The density of TaNbN2 (Pm) should come to 10.727 g/cm³, within 0.010 g/cm³. The question is which strain along [100] under uniaxial stress achieves this, and PET-OMat-S calculations in UPET settle it. The calculations could be run only at -2, -1, 0, +1 and +2 %.

The search begins at -2 %, which gives 10.820 g/cm³.

The result is too high. Basic physics says that stretching a crystal usually lowers its density. This makes 0 % the sensible next setting. It returns 10.723 g/cm³.

This meets the target closely enough, and the search ends.